The question is at which thickness of a film with (100) faces the ionisation energy of Al2GaAs3 (I-4m2) reaches 5.130 eV, within 0.008 eV. We answer it with PBE calculations in SIESTA. Keep in mind that the calculations are available at 4, 6, 8 and 10 Å and at no other settings.

A first calculation at 8 Å returns 5.112 eV.

Since the value is too low and one run says nothing about direction, we add a run at 6 Å, which yields 5.132 eV. That meets the target within the tolerance, which ends the search after two runs.